The search covers 13 crystals of space group R-3m that contain gallium, looking for a maximum atomic spin moment of 6.9 μB give or take 0.2 μB. Each candidate is calculated in turn, with PBEsol in VASP 6.6.1.

Earlier calculations give the mean nearest-neighbour distance of each candidate, as listed below.

```
candidate   mean nearest-neighbour distance (Å)
Ga2Fe3Mo3                                  2.49
Mn2GaCo4Sn                                 2.43
Li2Mn3GaO8                                 1.92
Mn2GaCo4Ge                                 2.43
MnGa2Pt4Re                                 2.59
GaCo                                       2.46
Mn2GaCo4Pb                                 2.41
Mn2GaTlNi4                                 2.44
MgMn2GaNi4                                 2.46
Mn2GaInNi4                                 2.45
GdGa                                       3.01
Mn2GaCo4Si                                 2.38
Eu2Al3Ga                                   2.95
```

For crystals of space group R-3m that contain gallium, earlier results link a larger mean nearest-neighbour distance with a larger maximum atomic spin moment in most cases. That trend steers the choice of candidate. Mn2GaTlNi4 is calculated first and gives 3.4 μB. That is too low, so next comes a crystal with a larger mean nearest-neighbour distance: GdGa, at 3.01 Å. It gives 6.8 μB. This is the crystal in question, and the search ends.